# Searching among sheets that contain zirconium for a chosen ionisation energy

To find which of 16 sheets that contain zirconium reaches an ionisation energy of 9.09 eV within 0.05 eV, candidates are calculated in turn with HSE06 in VASP 6.6.1. All crystals were first relaxed with PBEsol, and the calculations were then performed on the relaxed structures.

Previous calculations supply the band gap of all candidates, as shown in the table below.

<table>
<tr><th>candidate</th><th>band gap (eV)</th></tr>
<tr><td>Zr8Te3Se5S8</td><td>0.694</td></tr>
<tr><td>ZrTiSnSe6</td><td>0.821</td></tr>
<tr><td>Zr2HfSe6</td><td>1.097</td></tr>
<tr><td>Zr3TiSe8</td><td>0.606</td></tr>
<tr><td>Zr3Se2S4</td><td>1.444</td></tr>
<tr><td>Zr2Sn2SeS7</td><td>1.030</td></tr>
<tr><td>ZrHfSe2S2</td><td>1.164</td></tr>
<tr><td>Zr2TiSnSe3S5</td><td>0.637</td></tr>
<tr><td>Zr2SeS3</td><td>1.477</td></tr>
<tr><td>Zr2HfSnO8</td><td>4.412</td></tr>
<tr><td>ZrS2</td><td>1.907</td></tr>
<tr><td>Zr2Ti2Se3S5</td><td>0.604</td></tr>
<tr><td>Zr2Hf2Se3S5</td><td>1.331</td></tr>
<tr><td>Zr4Se3S5</td><td>1.409</td></tr>
<tr><td>ZrBrN</td><td>2.659</td></tr>
<tr><td>Zr3SnS8</td><td>0.889</td></tr>
</table>

In earlier results for sheets that contain zirconium, candidates with a larger band gap have mostly had a higher ionisation energy. This is used here to narrow the choice. The search starts with Zr2TiSnSe3S5. Its calculated ionisation energy is 6.36 eV. As the result falls short of the target, we turn to a crystal with a larger band gap, namely Zr2HfSnO8 (4.412 eV), which yields 9.10 eV. This crystal meets the requirement, and the search is complete after two runs.